Locating the biaxial strain in the (001) plane at which SrTi2PbO6 (P4/mmm) reaches a set minimum direct gap

The aim is to find the biaxial strain in the (001) plane at which SrTi2PbO6 (P4/mmm) has a minimum direct gap of 1.947 eV, to within 0.006 eV. Calculations use PBEsol in VASP. We can run the calculation at 0, +0.75, +1.5 and +2.25 %, but not at any other setting.

At 0 %, the first result is 2.030 eV. Run one was made at the edge of the available settings. Its value was too high, which leaves settings on one side only. Setting +0.75 % comes next and gives 1.995 eV. From the last two runs, a linear estimate gives +1.78 %. At +1.5 %, the closest available setting, the result is 1.960 eV. The value moved toward the target without reaching it. At +2.25 %, further on, the result is 1.928 eV. Between the neighbouring settings +1.5 % and +2.25 %, the result passes 1.947 eV, but neither setting lands within the tolerance. The best available is +1.5 %, which gives 1.960 eV. Interpolating linearly between the two results gives an estimate of about +1.80 %.